## Tuning the band gap of ZrTi3O8 (C2/m) by pressure

The aim is to find the pressure at which the band gap of ZrTi3O8 (C2/m) reaches 2.20 eV, within 0.01 eV. Calculations with PBE in FLEUR answer this. The crystal structures were relaxed beforehand with LDA. Runs were possible only at the settings 0, 3, 6 and 12 GPa.

The first run, at 0 GPa, gives 2.03 eV.

Since the first setting lies at one end of the range, a result that is too low leaves only one side open. The search moves to 3 GPa. This run gives 2.05 eV.

The target has not yet been reached in this direction. We go on to 12 GPa. The result is 2.21 eV.

The result falls within the tolerance. In total, the search took three runs.